We have 12 crystals that contain fluorine and want the one whose band gap is 3.737 eV, within 0.300 eV. Each candidate gets its own PBE0 calculation in VASP, one after another. Before any of this, the structures had been relaxed with a different method, PBE.

We already know the mean atomic mass of all the candidates:

```
candidate           mean atomic mass (u)
YF3 (ReO3 type)                       36
Sr2CaMgF8 (I4/mmm)                    33
NaBiI2F2 (P4mm)                       87
TiTl2F6 (P-3m1)                       63
Tl3BiF6 (Fm-3m)                       94
La2SbClF2 (P4mm)                      79
RbAlF4 (P4/mbm)                       31
PbIF (P4/nmm)                        118
Na5AgF6 (P2/m)                        28
SrMgF4 (P4/mmm)                       31
CsNbF6 (R-3)                          42
K2TiF6 (P-3m1)                        27
```

Among earlier results for crystals that contain fluorine, those with a higher mean atomic mass mostly have a smaller band gap, so that is what guides the choice here. The first candidate is YF3, with a band gap of 9.974 eV. The value lies above the target. A crystal with a higher mean atomic mass should help, so Tl3BiF6 (94 u) is next, giving 3.455 eV. This is the one we wanted, and the search ends after two runs.